This section searches for the biaxial strain in the (001) plane that brings the volume per atom of Mg3ZnO4 (C2/m) to 9.98 Å³, to within 0.01 Å³, using PET-OMat-S calculations in UPET 0.3.1. For this question the available settings are 0, +0.5, +1 and +1.5 %. No other values can be computed.

At 0 %, the first run yields 9.78 Å³. It is known that stretching a crystal usually gives it more volume. As the value obtained so far is too low, the search moves to +0.5 %, and the result there is 9.84 Å³. Drawing a straight line through the two latest points puts the target at roughly +1.67 %. At +1.5 %, the nearest available setting, the result is 9.98 Å³. This meets the target of 9.98 Å³ within the tolerance, and no further runs are needed.